This exercise looks for an onset of strong absorption of 3.2 eV, within 0.1 eV, among 10 crystals that contain sulfur. Candidates are run one after the other with r2SCAN in VASP 6.6.1. The table below lists the band gap of each candidate from earlier calculations.

| candidate | structure | band gap (eV) |
|---|---|---|
| ScCuS2 | I-42d | 1.296 |
| Mg3ZnSe2S2 | Cmm2 | 3.007 |
| In2S3 | Cc | 2.104 |
| Mg2GaAgS4 | I-42m | 2.616 |
| NaAlAgBS4 | I-4 | 2.750 |
| AlAgS2 | Amm2 | 0.293 |
| Ga2S3 | Cc | 2.332 |
| In4Cu4SeS7 | Imm2 | 0.288 |
| Li2GaInS4 | I-42m | 2.561 |
| AlCuS2 | P6_3/mmc | 1.753 |

For crystals that contain sulfur, earlier results link a larger band gap to a higher onset of strong absorption in most cases. The choice of candidates follows this rule.

The first candidate is Li2GaInS4. Its onset of strong absorption comes out as 3.7 eV. This is too high, so the next candidate has a smaller band gap: AlCuS2, with 1.753 eV. It gives 2.9 eV. A straight line through the last two results puts the target at a band gap of about 2.056 eV. Of those left, In2S3 comes nearest (2.104 eV), and it gives 3.2 eV. This crystal meets the target of 3.2 eV, and the search stops here.